### Crystals of four elements and their mean nearest-neighbour distances: finding a match

The question is which of 11 crystals of four elements has a mean nearest-neighbour distance of 1.9371 Å, within 0.0400 Å. We calculate the mean nearest-neighbour distance with PET-OMat-S in UPET, one candidate at a time.

The table gives the mean atomic mass for each candidate, which we have already.

```
candidate	structure	mean atomic mass (u)
Si3Sn2Pb2C3	R3m	77.21
CsFeMo2O8	P-3m1	42.39
Mn2FeCoNi12	Pmmm	58.06
Rb2LuTlCl6	P4/mmm	76.30
ErYZnCd	F-43m	108.49
Al6CoRhRu4	P4mm	60.67
Mn4GaCo2Si	P-4m2	54.43
LiLu4AlS8	F-43m	70.73
ScAlGa2N4	P3m1	33.43
Y3ScPt4Bi4	P-43m	160.66
Mg3Cd3Te5Se	Cm	93.93
```

The choice is guided by earlier results for crystals of four elements, in which a higher mean atomic mass mostly came with a larger mean nearest-neighbour distance.

For the first run we take Y3ScPt4Bi4 and get 2.8712 Å. Since that's too high, we look for a lower mean atomic mass. For Rb2LuTlCl6 the mean atomic mass is 76.30 u, and the result is 2.8554 Å. The value is above the target, so we move to ScAlGa2N4, with its lower mean atomic mass of 33.43 u. It gives 1.9638 Å. This result falls within the tolerance, which makes this crystal the one being looked for.